This section describes a search among 10 crystals that contain nitrogen for a band gap of 2.805 eV (tolerance 0.200 eV). Candidates were calculated sequentially with revPBE+D3(BJ) in CP2K.

For reference, the values of mean nearest-neighbour distance obtained in earlier calculations are summarised below for all candidates.

\begin{tabular}{lrr}
\hline
candidate & structure & mean nearest-neighbour distance (Å) \\
\hline
Ga4InN5 & I-4m2 & 1.983 \\
AlN & rock salt & 1.999 \\
Al2AsN & P-4m2 & 2.063 \\
Ge3N4 & Fd-3m & 1.929 \\
BN & wurtzite & 1.554 \\
BN & NiAs type & 1.742 \\
Si3Ge3N8 & Pm & 1.757 \\
Al3Sb3As4N2 & P3m1 & 2.324 \\
Sn3N4 & Fd-3m & 2.132 \\
Ge2N2O & Cmc2\_1 & 1.802 \\
\hline
\end{tabular}

The choice of the next candidate draws on earlier results for crystals that contain nitrogen, in which a larger mean nearest-neighbour distance was mostly accompanied by a smaller band gap.

1. Starting with Sn3N4, the calculated band gap is 0.471 eV.
2. As the result falls short of the target, we turned to Ge3N4, whose mean nearest-neighbour distance is smaller (1.929 Å). The calculated value is 2.140 eV.
3. From the last two results, a linear estimate gives a mean nearest-neighbour distance of approximately 1.848 Å. Among the candidates not yet calculated, Ge2N2O (1.802 Å) is nearest, and its value is 2.801 eV.

Its value matches the target of 2.805 eV within the tolerance, so this is the crystal being looked for.